Search among crystals that contain nitrogen for a wanted density

Calculations with MACE-MPA-0 in MACE 0.3.16 were run one candidate at a time to find which of 12 crystals that contain nitrogen had a density of 11.45 g/cm³, within 0.20 g/cm³.

For all candidates, the mean atomic mass was available in advance, as listed in the following table.

| candidate | structure | mean atomic mass (u) |
|---|---|---|
| VWCN | R3m | 65 |
| Zr4HfCN4 | R3m | 61 |
| Ta3NbV2N6 | P3 | 68 |
| AlCdNO | Pmc2_1 | 42 |
| Ti3CN2 | C2/c | 31 |
| Co3Ni3N2 | P312 | 48 |
| Li10PNCl4 | Pm | 16 |
| YSc2InN4 | P2/m | 44 |
| Hf2SiN4 | Cc | 63 |
| Ti2InN3 | P-3m1 | 42 |
| Ga2AsN | P-4m2 | 57 |
| TaGaN2O | C2/m | 59 |

Earlier results for crystals that contain nitrogen showed that those with a higher mean atomic mass mostly had a higher density, and this guided the choice of candidates.

YSc2InN4 was taken first, and its density came out at 5.75 g/cm³.

Since the value was too low, the next candidate had a higher mean atomic mass. This was VWCN, with a mean atomic mass of 65 u, and it gave 11.41 g/cm³.

This crystal met the requirement, and no further candidates were checked.